The target is an effective hole mass of 0.58 mₑ, within 0.02 mₑ, and the candidates are 8 crystals of four elements. Calculations with LDA in GPAW with local orbitals are run for one candidate after another. The calculations start from structures that were relaxed earlier with r2SCAN+rVV10.

Previous calculations have determined the band gap of each candidate. These values are collected in the table below.

```
candidate          band gap (eV)
Sn8Te3Se4S (Pm)             0.56
Ge4TeSe2S (Pm)              0.74
Ge2Sn2Te3Se (Pm)            0.32
Ge8Te3Se4S (Pm)             0.65
Ge3SnTeSe3 (Pm)             0.52
Sn4Te2SeS (Pm)              0.31
ScGe2SbTe5 (P3m1)           0.43
Pb8Te3Se4S (Pm)             0.31
```

In earlier results for crystals of four elements, the effective hole mass mostly rises with the band gap, so that a larger band gap goes with a larger effective hole mass. The candidates are chosen accordingly. Starting with Ge4TeSe2S, the calculated effective hole mass is 0.75 mₑ. To bring the value down, the next candidate should have a smaller band gap. The choice is Sn8Te3Se4S, at 0.56 eV, which gives 0.36 mₑ. From the last two points, a straight line predicts a band gap of roughly 0.66 eV. The nearest remaining crystal is Ge8Te3Se4S, with 0.65 eV. It yields 0.57 mₑ. With this result inside the tolerance, the crystal is identified, and the workflow stops after three runs.